# Identifying a crystal with a prescribed minimum direct gap among films that contain zirconium

The goal was to identify which of 12 films that contain zirconium has a minimum direct gap of 2.7 eV to within 0.1 eV. For this purpose, the minimum direct gap was calculated with PBEsol in the unnamed code, one candidate after another.

Values of the mean nearest-neighbour distance for all candidates are available from earlier calculations and are listed below.

```
candidate          crystal structure                   film  mean nearest-neighbour distance (Å)
Sr2ZrTiO6(100)                  I4/m                 11.2 Å                                 2.04
Ba2ZrO4(100)                  I4/mmm                 10.4 Å                                 2.22
ZrInAgTe3(010)                P2_1/m                  8.2 Å                                 2.80
ZrTiO4(100)                     Pmma                  9.7 Å                                 1.94
Zr3S2O4(100)                       –  8 Å, S at the surface                                 2.12
ZrSiO4(101)                   I4_1/a                 12.9 Å                                 1.72
ZrSO(100)                     P4/nmm                 10.7 Å                                 2.29
ScZrTaO6(100)                 P4_2nm                  7.2 Å                                 1.95
CaZrS3(010)                     Pnma                  3.7 Å                                 2.45
ZrGe2O6(11-20)                 P-31m                  9.8 Å                                 1.88
Zr2AuIrSn2(11-20)                R3m                  4.5 Å                                 2.62
ZrO2(001)                       Pnma                  4.8 Å                                 1.99
```

Among films that contain zirconium, earlier results indicate that a larger mean nearest-neighbour distance is mostly accompanied by a smaller minimum direct gap. This relation was used to select the next candidate.

For the first candidate, ZrSO(100), we obtain a minimum direct gap of 1.4 eV. As the value lies below the target, the search continued with ZrTiO4(100), which has a smaller mean nearest-neighbour distance of 1.94 Å and gives 2.7 eV. The crystal thus meets the target of 2.7 eV within the tolerance and is the one the search was aimed at.